Of 11 crystals of four elements, we looked for one with an effective hole mass of 0.54 mₑ to within 0.07 mₑ, calculating the effective hole mass with PBE in GPAW for one candidate at a time. The table below lists the band gap of each candidate from earlier calculations.

```
candidate           band gap (eV)
GaInCdSe4 (I-4)             1.115
CaMgHN (I-4m2)              1.383
BaZrAg2Te4 (Cmm2)           1.288
Sc2B2S5O (C2)               1.155
BaLiB3S6 (Cc)               2.791
SiGeSn2O8 (P-1)             1.336
Mg2Cd2Te3Se (Amm2)          1.159
KTiTlF6 (P3m1)              3.861
Sc2SnPbO6 (R-3)             3.084
ScAl2GaN4 (P4mm)            0.806
NaLaHf2S6 (Amm2)            0.880
```

Among crystals of four elements, earlier results had shown that the effective hole mass was mostly larger where the band gap was larger. We used this to pick candidates.

First, BaLiB3S6 was calculated and gave 1.82 mₑ. The value exceeded the target, so we moved to a smaller band gap and took CaMgHN (1.383 eV), which gave 1.07 mₑ. Too high: the next choice was Sc2B2S5O, whose band gap was smaller at 1.155 eV. The result was 0.60 mₑ. It met the target of 0.54 mₑ, so no further crystals were examined.